## Searching crystals that contain sulfur for the desired minimum direct gap

This section follows a search through 11 crystals that contain sulfur for a minimum direct gap of 0.67 eV, with a tolerance of 0.08 eV, where each candidate was calculated in turn with PBEsol in CP2K.

For each candidate, the formation energy is already known from previous calculations and is shown below.

\begin{tabular}{lrr}
\hline
candidate & structure & formation energy (eV/atom) \\
\hline
HfSnS4 & Pc & -0.895 \\
AlInS3 & P6\_3/mmc & -0.806 \\
BaZnSO & Cmcm & -1.861 \\
PtS & P4\_2/mmc & -0.417 \\
Sc2AlGaS6 & R3 & -1.410 \\
Zn2SeS & P3m1 & -0.729 \\
HfSiS4 & I4\_1/amd & -1.079 \\
ZnCu2SiSe2S2 & C2 & -0.467 \\
Zn4TeSeS2 & P3m1 & -0.639 \\
CdSO3 & P2\_1/m & -1.240 \\
Al2HgS4 & spinel & -0.918 \\
\hline
\end{tabular}

For crystals that contain sulfur, previous results indicate that the minimum direct gap is mostly smaller when the formation energy is higher, and the search made use of this. For Sc2AlGaS6, the first candidate, the calculated minimum direct gap is 1.87 eV. Being too high, the result leads to HfSnS4, a candidate with a higher formation energy of −0.895 eV/atom. Its calculation gives 0.60 eV. That matches 0.67 eV within the tolerance, so this crystal is the one being looked for.